Which of 12 films that contain silicon has an ionisation energy of 10.1 eV, within 0.2 eV? To find out, we run PBE0@PBE calculations in GPAW, one candidate per run. One thing to keep in mind is that the structures were relaxed beforehand with a different method, PBE. The table below lists the band gap of each candidate, known from earlier calculations.

| candidate | crystal structure | film | band gap (eV) |
|---|---|---|---|
| SiSe2(110) | I-42d | 8.0 Å | 3.5 |
| MgSiO3(0001) | R-3 | 9.1 Å | 6.3 |
| Si2P2O(010) | Cmc2_1 | 6.4 Å | 2.5 |
| ZrSiO4(110) | I4_1/amd | 9.4 Å | 7.0 |
| SiGeN2O(100) | P2_1 | 9.7 Å | 5.0 |
| SiO2(0001) | – | 7 Å, O at the surface | 6.2 |
| Si2N2O(010) | Cmc2_1 | 8.3 Å | 5.2 |
| SiCO4(010) | Cc | 3.9 Å | 8.7 |
| SnSiO4(010) | Cmmm | 9.8 Å | 3.6 |
| Si5Ge(11-20) | P3m1 | 7.8 Å, H-capped | 2.5 |
| LaNbSi2O8(100) | I-4m2 | 10.4 Å | 5.0 |
| SiSnC2(11-20) | P3m1 | 6.7 Å | 2.1 |

Going by earlier results for films that contain silicon, those whose band gap is larger mostly have an ionisation energy that is higher. That steers the next pick.

1. First up is Si2N2O(010), at 7.9 eV.
2. The result lies below the target. The next candidate therefore has a larger band gap, namely SiCO4(010) at 8.7 eV, and gives 10.0 eV.

Here we have it: this crystal is the one we wanted.